Adjusting biaxial strain in the (001) plane to reach a given volume per atom in Si2GeSn (P-4m2)

Goal: a volume per atom of 22.90 Å³ for Si2GeSn (P-4m2), within 0.07 Å³, set by biaxial strain in the (001) plane. All runs are LDA calculations in VASP 6.6.1. The available settings are limited to -2.4, -1.2, 0, +1.2 and +2.4 %. No other values can be run.

Starting at 0 % gives 23.54 Å³.

The current value is too high, and stretching a crystal usually gives it more volume. The search therefore moves to -2.4 %. The result there is 22.87 Å³.

The result lies within the tolerance, and no further runs are needed.

By interpolation, the setting for exactly 22.90 Å³ is about -2.29 %.